### A crystal with a given effective electron mass among crystals that contain lanthanum

The task is to find, among 14 crystals that contain lanthanum, a crystal whose effective electron mass is 0.531 mₑ within 0.040 mₑ. Each candidate is calculated in turn with PBE, using CP2K. Before these calculations, all structures were relaxed with a different method, LDA.

The band gap of every candidate is already known from earlier calculations. The table lists these values.

| candidate | structure | band gap (eV) |
|---|---|---|
| La3ScO6 | Cm | 3.62 |
| LaPO4 | Cmcm | 4.24 |
| LaYO3 | P3m1 | 4.10 |
| LaScAlBiO6 | R3 | 2.85 |
| KLaTi2O6 | P4/mmm | 1.86 |
| LaAlO3 | P3m1 | 2.58 |
| LaScO3 | P3m1 | 3.63 |
| LaScAlInO6 | R3 | 3.02 |
| La2ScAlO6 | P4/mmm | 2.80 |
| LaInO3 | P3m1 | 1.68 |
| LaSbO4 | Cmc2_1 | 2.30 |
| LaScO3 | C2/m | 3.27 |
| LaLuAl2O6 | I-42m | 3.83 |
| La2YScO6 | Cm | 3.53 |

Among crystals that contain lanthanum, a larger band gap mostly goes with a larger effective electron mass, as earlier results show. The search uses this to pick candidates.

The first candidate is LaScO3 (C2/m), with an effective electron mass of 1.265 mₑ.

The value exceeds the target. A crystal with a smaller band gap is next, LaSbO4 with 2.30 eV, and it gives 0.530 mₑ.

This crystal is the one sought, and the search ends.